I ask which of 12 crystals of space group Cm has a volume per atom of 30.3 Å³, within 0.7 Å³, and calculate the volume per atom for one candidate at a time with PET-OMAD-S in UPET.

Known beforehand is the mean atomic mass of each candidate. It is listed here.

| candidate | mean atomic mass (u) |
|---|---|
| MgCd5Te3Se2S | 96.6 |
| Ga6SbAs3P2 | 68.9 |
| Zr3HfC2N2 | 63.0 |
| Al3GaInSb5 | 87.4 |
| Si2Ge2PbC | 70.1 |
| Ga2InN3 | 49.4 |
| ZnBeHgTe3 | 109.6 |
| In3SbTe5Se | 118.3 |
| AlGa5As6 | 68.8 |
| HfSiC2 | 57.6 |
| Zr2HfWC4 | 74.1 |
| GaIn4Sb3P2 | 95.6 |

For crystals of space group Cm, earlier results show that a larger volume per atom mostly comes with a higher mean atomic mass. This guides my choice among the candidates.

For Si2Ge2PbC, the first candidate, the result is 19.3 Å³. The result stays under the target, so the next candidate should have a higher mean atomic mass. For MgCd5Te3Se2S, with 96.6 u, I get 30.2 Å³. The search is complete after two runs, since this is the crystal sought.